The goal was to identify which of 13 crystals that contain indium has a formation energy of -1.02 eV/atom to within 0.06 eV/atom. For this purpose, the formation energy was calculated with PBEsol in VASP 6.6.1, one candidate after another.

The known values of the mean atomic mass for the candidates are collected in the following table.

```
candidate,structure,mean atomic mass (u)
GaIn6As7,R3,92
Ga4In,P4/nbm,79
AlGaInSb3,Imm2,96
InAs,P4/mmm,95
In6Au2Sn,P-3m1,134
NaInTeS,I2_12_12_1,74
Sc2GaInN4,P3m1,41
Cs2LiInBr6,P4/mmm,87
In3B3AsN5,Cm,43
InAsO4,Cmmm,42
In5Sb2As3,Cm,104
InPO4,Cmcm,35
AlGa3In2Sb2As4,Cm,84
```

Among crystals that contain indium, earlier results indicate that a higher mean atomic mass is mostly accompanied by a higher formation energy. This relation was used to select the next candidate.

The search started with Ga4In, whose formation energy comes out as 0.06 eV/atom. As the value lies above the target, the search continued with Sc2GaInN4, which has a lower mean atomic mass of 41 u and gives -1.00 eV/atom. The search concludes with Sc2GaInN4, whose value of -1.00 eV/atom lies within the tolerance, after two runs.